The question for MgSn3O4 (Amm2) is which biaxial strain in the (001) plane gives a volume per atom of 17.265 Å³ within 0.030 Å³. Runs with PET-MAD-S 1.6+D3(BJ) in UPET 0.3.1 settle it. We can run the calculation at -0.8, 0, +0.8 and +1.6 %, but not at any other setting.

A first run at 0 % yields 17.480 Å³. So far the result is too high. It is known that stretching a crystal usually gives it more volume. This points to −0.8 % as the next setting, which yields 17.257 Å³. This is within the tolerance, so the search stops here. An interpolation between the runs puts the exact value of 17.265 Å³ at about −0.771 %.